The task is to find, among 10 crystals that contain phosphorus, a crystal whose density is 4.94 g/cm³, with a tolerance of 0.20 g/cm³. Each candidate is calculated in turn using MACE-MPA-0 in MACE.

For each candidate we already know the mean atomic mass, as listed below.

| candidate | mean atomic mass (u) |
|---|---|
| Al8AsP7 (R3) | 32 |
| Al6As4PN (Pm) | 42 |
| KLi2PS4 (I-42m) | 27 |
| Li4Cu4As3P (Amm2) | 45 |
| Pt4SbP7 (R3) | 93 |
| Ga12BiSb4AsP6 (Cm) | 75 |
| BPO4 (P3_121) | 18 |
| Cd2BiPTe6 (P31m) | 123 |
| Nb2MnCrP2 (Pmn2_1) | 59 |
| Sc2PN (P4/mmm) | 34 |

Among crystals that contain phosphorus, a higher mean atomic mass has mostly gone together with a higher density in earlier results, and this is used to choose among the candidates.

The search begins with Nb2MnCrP2, for which the calculation gives 7.40 g/cm³. The result is above the target. We therefore move to a lower mean atomic mass and take BPO4 (18 u), which gives 2.92 g/cm³. The last two results, taken on a straight line, point to a mean atomic mass of about 36 u. We therefore take Sc2PN, whose mean atomic mass of 34 u is nearest, and obtain 3.63 g/cm³. Since the value falls short of the target, the next candidate should have a higher mean atomic mass. This is Li4Cu4As3P, at 45 u, which yields 4.83 g/cm³. That matches the target, 4.94 g/cm³, and the search ends here.